At what biaxial strain in the (100) plane does TlTe (I4/mcm) reach a mean nearest-neighbour distance of 3.2881 Å, within 0.0008 Å? I addressed this with a series of PBE calculations in VASP. Calculations can be carried out only at the following settings: -2, -1, 0, +1 and +2 %.

The first run, at 0 %, gave 3.2864 Å. Given that stretching a crystal usually moves its atoms apart, and that the value so far was too low, the appropriate next setting was +2 %. At this setting I found 3.2960 Å. Since the results at 0 % and +2 % bracket the target, I chose +1 %, which lies between them. It gave 3.2904 Å. Neither 0 % nor +1 % brought the result within the tolerance, although these adjacent settings bracket the target of 3.2881 Å. The best of the two is 0 %, at 3.2864 Å. By linear interpolation, the target would be met at approximately +0.4 %.

The complete sequence of runs described above is listed in the following table.

```
strain (%)  mean nearest-neighbour distance (Å)
0                                        3.2864
2                                        3.2960
1                                        3.2904
```